Screening crystals that contain aluminium by minimum optical phonon frequency

Which of 11 crystals that contain aluminium has a minimum optical phonon frequency of 25 cm⁻¹, within 4 cm⁻¹? The minimum optical phonon frequency is calculated with PET-OMat-S in UPET 0.3.1 for one candidate at a time. From earlier calculations, the bulk moduli of the candidates are as follows.

```
candidate             bulk modulus (GPa)
Al2Ga6AsP7 (P3m1)                  75.88
TaAlGa2 (I-4m2)                   133.04
Zr4AlInC2 (P-6m2)                 113.25
Al3GaS6 (R3)                       92.21
Al3Co (R-3m)                      103.18
AlIn5As3N3 (P3m1)                  71.37
AlCu (P4/mmm)                     111.49
AlGaNi2Cu2Ru2 (P4mm)              178.66
AlGaInP3 (P6_3mc)                  70.21
ScAlAu (P6_3mc)                    92.01
AlIn7Sb2P6 (Pm)                    51.82
```

Previous results for crystals that contain aluminium show bulk modulus and minimum optical phonon frequency rising mostly together, those with a higher bulk modulus having a higher minimum optical phonon frequency. This guides the selection.

The search starts with Al3Co, which gives 116 cm⁻¹. The value exceeds the target, so the search moves to a lower bulk modulus, taking AlIn7Sb2P6 (51.82 GPa). Its result is 27 cm⁻¹. It is thus the crystal that was looked for.